From 13 crystals of four elements, a crystal is to be identified whose effective hole mass is 1.0 mₑ, within 0.1 mₑ. The effective hole mass is obtained one candidate at a time from r2SCAN+rVV10 calculations in VASP. The crystal structures had been relaxed with r2SCAN before these calculations.

The band gap of each candidate is known from earlier calculations and is listed below.

```
candidate           band gap (eV)
HfTiPb2O6 (P4/mmm)           2.02
ZrHfSnO6 (P3m1)              3.25
LaAl2BiO6 (P4/nbm)           3.38
GaInCdTe4 (P222)             0.97
Cd2Sn2AsP3 (C2)              0.54
Lu3Y3Ta2O14 (C2)             3.90
ZnCdHgTe3 (Cm)               0.65
CsLuBr2Cl2 (R3m)             4.74
MgZnSi2As4 (I-4)             1.44
Cs2SiCl3F3 (Fmm2)            5.21
TiSnPb2O6 (P4/mmm)           2.18
CaY4CdSe8 (F-43m)            1.73
ZnCd2HgTe4 (P3m1)            0.63
```

Earlier results for crystals of four elements show that those with a larger band gap mostly have a larger effective hole mass. This guides the choice of candidates.

The first candidate is CsLuBr2Cl2, whose effective hole mass comes out as 1.9 mₑ.

The value is too high. Taking HfTiPb2O6 next, whose band gap is 2.02 eV and thus smaller, gives 0.5 mₑ.

The last two results suggest, by a linear estimate, a band gap of about 2.99 eV. ZrHfSnO6 is closest among those left, at 3.25 eV. It yields 1.0 mₑ.

The search is thus complete: this crystal meets the requirement within the tolerance.